**Choosing among crystals that contain hafnium by formation energy**

Which crystal has a formation energy of -1.665 eV/atom, within 0.100 eV/atom? There are 17 crystals that contain hafnium to choose from. We calculate the formation energy for one at a time, with PBEsol in GPAW. For every candidate we already know the mean atomic mass. The table gives it.

| candidate | structure | mean atomic mass (u) |
|---|---|---|
| ZrHfCo4SiGe3 | Amm2 | 75 |
| HfW4C5 | P-6m2 | 97 |
| HfRuSn2O6 | C2/m | 61 |
| HfNb3Ge4 | Pmmn | 93 |
| Hf3Sb2S3 | P-62m | 109 |
| HfSnS4 | I-4 | 71 |
| Zr3HfO8 | Cmmm | 48 |
| Ca2HfSnO6 | P4mm | 47 |
| HfRuSn2O6 | Fm-3m | 61 |
| ZrHfSi2O8 | I-4 | 38 |
| HfTi2CN2 | I4/mmm | 52 |
| MgHfO3 | Cmce | 50 |
| Hf2SiPbO8 | P3m1 | 60 |
| HfTi2NbO8 | Cmm2 | 41 |
| ZrHfAs4 | Pmn2_1 | 95 |
| HfGeO3 | Amm2 | 60 |
| La2HfCoO6 | P4/mmm | 61 |

Among crystals that contain hafnium, a higher mean atomic mass mostly goes with a higher formation energy. This is known from earlier results, and it guides our choice. Start with ZrHfSi2O8. Its formation energy is -3.156 eV/atom. The result lies below the target. So we turn to HfRuSn2O6 (C2/m), which has a higher mean atomic mass of 61 u. Its value is -1.722 eV/atom. The search ends here, since this crystal is the one we looked for.